Among 13 crystals that contain niobium, we look for a mean nearest-neighbour distance of 2.0346 Å within 0.0300 Å, running SevenNet-l3i5 calculations in SevenNet 0.13.0 for one candidate at a time.

The following table gives the known mean atomic mass for each candidate.

\begin{tabular}{lr}
\hline
candidate & mean atomic mass (u) \\
\hline
Nb6AlSn (Pm-3) & 87.89 \\
Ta2NbCo3SiGe2 (Amm2) & 89.44 \\
KNb2BiO6 (Amm2) & 52.99 \\
NaNbO3 (P4mm) & 32.78 \\
Zr2HfNb2N5 (I4mm) & 61.68 \\
K2TaNbO6 (Amm2) & 44.80 \\
TaNb (R-3m) & 136.93 \\
LiNbMnO4 (P4\_322) & 31.25 \\
NbVCN (P3m1) & 42.47 \\
NbIr3 (Cu3Au type) & 167.39 \\
TiTaNbSi3 (I4mm) & 67.66 \\
Nb2Al3C4 (P6\_3/mmc) & 34.98 \\
KLiTaNbO6 (F-43m) & 41.59 \\
\hline
\end{tabular}

The search relies on earlier results for crystals that contain niobium, in which a higher mean atomic mass mostly comes with a larger mean nearest-neighbour distance.

The search begins with K2TaNbO6. Its mean nearest-neighbour distance is 2.1100 Å. The result is too high, so we move to a crystal with a lower mean atomic mass: Nb2Al3C4, with 34.98 u. It gives 2.0642 Å. This crystal meets the criterion, and the search closes.